This example asks at which strain along [11-20] under uniaxial stress the uniaxial stress of ScIn3O6 (R3) equals 4.040 GPa, to within 0.400 GPa. We answer it by calculations in VASP with LDA. Calculations are available only at the following settings: -2, -1, +1 and +2 %.

At -2 %, the first calculation gives -3.789 GPa. The value so far is too low. Since more stretching needs more tensile stress, the next setting should lie on the side this indicates, so we try +1 %. It gives 2.009 GPa. If we draw a straight line through the last two results, it meets the target near +2.1 %. We run at +2 %, the closest setting available, and obtain 4.061 GPa. This lies close enough to the target, and we stop here.